### Finding the pressure that gives TlReS4 (I4_1/amd) a chosen minimum direct gap

At which pressure does the minimum direct gap of TlReS4 (I4_1/amd) come to 1.08 eV, within 0.02 eV? We determine this with PBEsol in PySCF. We use crystal structures that were relaxed beforehand with PBE. Calculations are possible at 0, 1, 2 and 3 GPa and at no intermediate or further settings.

The first run, at 3 GPa, gives 0.73 eV. A first result below the target at the outermost setting leaves only one direction open. The search therefore turns to 1 GPa and finds 0.95 eV. A linear estimate from the last two runs places the target near -0.2 GPa. We run at 0 GPa, the closest setting available, and obtain 1.08 eV. The value falls within the tolerance, and the search concludes here.